At which biaxial strain in the (001) plane would the volume per atom of GaAlN2 (P-4m2) come to 10.78 Å³, within 0.02 Å³? We answered this with MACE-MPA-0+D3(BJ) runs in MACE. Only the settings -2, -1, 0, +1 and +2 % were accessible to the calculations.

We started at 0 %, which gave 10.91 Å³. The result so far was too high. It is known that stretching a crystal usually gives it more volume, so −1 % was chosen next and gave 10.82 Å³.

The direction was right but the step too small, so we tried −2 %. This gave 10.72 Å³. The search ended without a match. −2 % and −1 % were adjacent settings whose results bracketed 10.78 Å³, yet both fell outside the tolerance. −1 % came closest with 10.82 Å³. Linear interpolation put the target at roughly −1.4 %.